This search runs through 11 crystals of three elements, one calculation at a time, until one has an effective hole mass of 1.251 mₑ, within 0.040 mₑ. All calculations use PBEsol in VASP 6.6.1.

For each of the candidates, the band gap is known from previous calculations:

| candidate | band gap (eV) |
|---|---|
| LaAlO3 (P2_1/m) | 4.34 |
| LiSbS2 (R-3m) | 0.86 |
| AlGa3P4 (Pmm2) | 1.47 |
| LiCdP (half-Heusler) | 0.65 |
| B8P3N5 (Cm) | 0.98 |
| ScAl3N4 (Pm) | 3.53 |
| NaTaO3 (Fd-3m) | 2.75 |
| Cs3RbH4 (Pm-3m) | 1.58 |
| Mg5ZnSe6 (P4/mmm) | 0.54 |
| CsAu3S2 (P-3m1) | 1.71 |
| CaMg3H8 (Immm) | 2.49 |

For crystals of three elements, earlier results suggest a useful rule: where the band gap is larger, the effective hole mass is mostly larger too. This helps decide which candidate to try. We start with LiSbS2. Its effective hole mass is 0.850 mₑ. Since the value falls short, the search moves to AlGa3P4, whose band gap of 1.47 eV is larger. It gives 0.241 mₑ. Contrary to what the band gap suggested, AlGa3P4 takes the result further from the target. The rule of thumb has its limits, and we carry on. To bring the value up toward the target, we take NaTaO3, with a larger band gap of 2.75 eV. Its result is 1.254 mₑ. That result lies within the tolerance, which makes this crystal the one being sought. The search ends after three runs.